**Screening crystals that contain manganese for a target mean nearest-neighbour distance**

One candidate at a time, PBE calculations in VASP give the mean nearest-neighbour distance of 12 crystals that contain manganese, until one reaches 1.95 Å within 0.03 Å.

For all candidates, the mean atomic mass is known beforehand:

```
candidate	structure	mean atomic mass (u)
MnAs	NiAs type	65
MnGaCuPt	F-43m	96
MnPtSe2	P-3m1	102
BaMnSbF	P4/nmm	83
MnCoSn4	I422	98
MnGeS3	R3c	45
TaMnSi4	C2/m	58
Mn2Co21B6	Fm-3m	49
MnNi3	P4/mmm	58
Mn3Cu2AuSn2	Pm	91
MnWSb2	P-3m1	121
TiMn3O6	R3	31
```

In crystals that contain manganese, earlier results link a higher mean atomic mass mostly to a larger mean nearest-neighbour distance. This trend guides which candidate comes next. The mean nearest-neighbour distance of Mn3Cu2AuSn2, the first candidate, comes out as 2.70 Å. The value is above the target. A candidate with a lower mean atomic mass, TiMn3O6 at 31 u, gives 1.94 Å. This is within tolerance of the target, 1.95 Å, so this crystal is the one sought. The search took two runs.